### Locating a target value of maximum zone-centre phonon frequency without LO shift among crystals of 5 elements

The aim of this search is to identify, among 13 crystals of 5 elements, one whose maximum zone-centre phonon frequency without LO shift equals 840.72 cm⁻¹ to within 10.00 cm⁻¹. Each candidate was calculated individually with SevenNet 0.13.0 at the SevenNet-0 level. For all candidates, the mean atomic mass is available beforehand, as listed below.

| candidate | mean atomic mass (u) |
|---|---|
| LiTaNbHO6 (R3) | 37.78 |
| CaTiSnPbO6 (I-4) | 50.98 |
| LuTaSiGeO8 (I-4m2) | 48.72 |
| SrLiLaSn3O9 (P3m1) | 48.91 |
| Au2HgSiTe3S (Cm) | 129.68 |
| BaNaTiBiO6 (F-43m) | 51.32 |
| CsLaTiNbO6 (F-43m) | 50.86 |
| Ba3SrZr2Nb2O12 (I4mm) | 52.99 |
| SrLiLaZr3O9 (P3m1) | 43.41 |
| BaSrHfSnO6 (Pmmm) | 61.81 |
| Sc2Al3InCd3O12 (Cm) | 38.80 |
| BaZrRuPbO6 (P4mm) | 63.28 |
| Rb2ZnSeSO6 (R-3m) | 40.30 |

Previous results for crystals of 5 elements show a general tendency for the maximum zone-centre phonon frequency without LO shift to be lower when the mean atomic mass is higher, and candidates were chosen with this in mind.

The calculation for BaSrHfSnO6, the first candidate, gives 740.59 cm⁻¹. Since the result is too low, a candidate with a lower mean atomic mass was selected, namely SrLiLaSn3O9 (48.91 u), which gives 803.22 cm⁻¹. Joining the last two points by a straight line suggests a mean atomic mass of roughly 41.19 u. We therefore calculated Rb2ZnSeSO6 (40.30 u), the closest of those left, obtaining 905.95 cm⁻¹. From the last two results, a linear estimate gives a mean atomic mass of approximately 45.77 u. Among the candidates not yet calculated, SrLiLaZr3O9 (43.41 u) is nearest, and its value is 835.52 cm⁻¹. This crystal is therefore the one sought, and the search ends here.